The aim is to find the strain along [11-20] under uniaxial stress at which the band gap of Al8Sb4AsP3 (R3m) reaches 0.244 eV, within 0.010 eV. This is determined by calculations with PBEsol in ABINIT. Runs can be carried out at 0, +1, +2 and +3 % only.

The search begins at 0 %, where the result is 0.342 eV. At the extreme setting used first, the computed value is too high. The remaining settings lie on a single side, and +1 % is taken next. It gives 0.282 eV. On a linear estimate from the last two runs, the target lies near +1.6 %. The closest setting available is +2 %, and the result there is 0.215 eV. The workflow reports no setting within the tolerance. The target of 0.244 eV falls between the results for the adjacent settings +1 % and +2 %. The smaller deviation occurs at +2 %, which gives 0.215 eV, and a straight-line interpolation between the two results reaches the target at about +1.6 %.